Picking one of the crystals of three elements by its effective electron mass

The aim is to find, among 15 crystals of three elements, one with an effective electron mass of 0.41 mₑ, to within 0.03 mₑ. Candidates are calculated one after another with WC, using SIESTA 5.4.2. The crystal structures were relaxed beforehand with r2SCAN, a different method from the one used for these values. Earlier calculations give the following values of band gap for the candidates.

```
candidate              band gap (eV)
Mg5Te3Se2 (Cm)                 2.198
Si5GeN8 (Cc)                   4.264
ScInN2 (C2/m)                  1.396
HfTi3O8 (C222)                 2.223
YGa3N4 (Cm)                    1.316
Na3InF6 (Fm-3m)                4.927
Ba3WO6 (R-3)                   3.013
Al4CdO7 (C2/c)                 3.093
AlIn4P5 (I-4m2)                0.998
NbRhPb (half-Heusler)          0.748
KAuCl4 (P2_1/c)                1.160
PbTiO3 (Amm2)                  1.945
SrWO4 (I4_1/a)                 4.304
Zn3HgS4 (P3m1)                 0.818
MgSnO3 (R-3)                   2.693
```

For crystals of three elements, earlier results suggest that band gap and effective electron mass rise together: a larger band gap usually means a larger effective electron mass. This is how the candidates are chosen.

The first candidate is Si5GeN8, with an effective electron mass of 0.69 mₑ. That is above the target, so the next candidate has a smaller band gap: Al4CdO7, at 3.093 eV. It gives 0.40 mₑ. This crystal is the one that was looked for, so the search stops here.